Calculations with SevenNet-0 in SevenNet 0.13.0, carried out for one candidate at a time, are used to find which of 11 crystals of three elements has a maximum zone-centre phonon frequency without LO shift of 406.5 cm⁻¹ within 10.0 cm⁻¹. The following table gives the known mean atomic mass of every candidate.

```
candidate  structure  mean atomic mass (u)
Fe2Co3Ni3       Pmmm                  58.1
MnCr2Sb3       P-3m1                  87.4
TaAlS4          Cmmm                  56.0
In8Cu5Au3      P-3m1                 114.2
AlGa3S6           Cm                  42.9
Hf3Pd2Si3       Cmcm                 104.1
Ta3VC4         Pm-3m                  80.2
AlInO3          R-3c                  38.0
Li3ClO         Pm-3m                  14.5
KGaO2       P6_3/mmc                  35.2
SrRuO3        P4/mbm                  47.3
```

The choice of candidates rests on a trend seen in earlier results for crystals of three elements, where a higher mean atomic mass mostly comes with a lower maximum zone-centre phonon frequency without LO shift.

The first candidate is KGaO2, with a maximum zone-centre phonon frequency without LO shift of 550.6 cm⁻¹. A result above the target calls for a crystal with a higher mean atomic mass. The next candidate, Fe2Co3Ni3 (58.1 u), gives 260.9 cm⁻¹. Joining the two latest results by a straight line gives a mean atomic mass of roughly 46.6 u for the target. Among those left, SrRuO3 (47.3 u) is nearest, and its result is 520.6 cm⁻¹. The last two results, taken on a straight line, point to a mean atomic mass of about 52.0 u. The closest remaining crystal, TaAlS4 with 56.0 u, gives 403.4 cm⁻¹. This crystal is therefore the one sought, and the search ends.